Let me now determine at which strain along [001] under uniaxial stress the minimum direct gap of K2MgHfO4 (C2/m) equals 6.459 eV to within 0.009 eV. I calculate it with PBE0@PBE, running GPAW 26.7.0. I should add that the structures themselves were relaxed earlier with PBEsol, not with the method used for these values. The runs I have available cover -2, -1, 0, +1 and +2 % and nothing in between.

The first run, at 0 %, gives 6.415 eV.
This falls short of the target. To see which way the value moves, I add a run at -2 % and get 6.321 eV.
If the value changed linearly, the target would be reached at about +0.9 %. The closest available setting is +1 %. It gives 6.461 eV.
This is near enough to 6.459 eV, and the search is finished.

The next table gathers the runs described so far, listed in the order I ran them.

| strain (%) | minimum direct gap (eV) |
|---|---|
| 0 | 6.415 |
| -2 | 6.321 |
| 1 | 6.461 |